The maximum atomic spin moment of Nb3Cr2N5 (C2/m) is to be brought to 2.51 μB (tolerance 0.01 μB) by varying the biaxial strain in the (100) plane. Each run uses PBE in VASP 6.6.1. Settings that can be run are limited to 0, +1.2, +2.4 and +3.6 %.

First run at +2.4 %: 2.57 μB.

Result too high, direction unknown from one point. Run at 0 % gives 2.51 μB. The target was 2.51 μB, and this result is within tolerance. Done.